This search looks for the pressure at which Al2Au2C3 (R3m) reaches a volume per atom of 13.17 Å³, within 0.02 Å³. I ran the calculations with PET-OMat-S in UPET. I can only run calculations at the following settings: 0, 1.5, 3 and 4.5 GPa.

I began with a run at 0 GPa, which gave 13.65 Å³. The value so far is too high. Since pressure lowers the volume per atom, I moved to 1.5 GPa, which gave 13.48 Å³.

The linear estimate from the two latest runs is 4.2 GPa. Taking the nearest setting, 4.5 GPa, I obtained 13.18 Å³. The result lies within the tolerance of the target, so no further runs are needed.

The table below lists all runs described above in the order in which I made them.

```
pressure (GPa)  volume per atom (Å³)
0                              13.65
1.5                            13.48
4.5                            13.18
```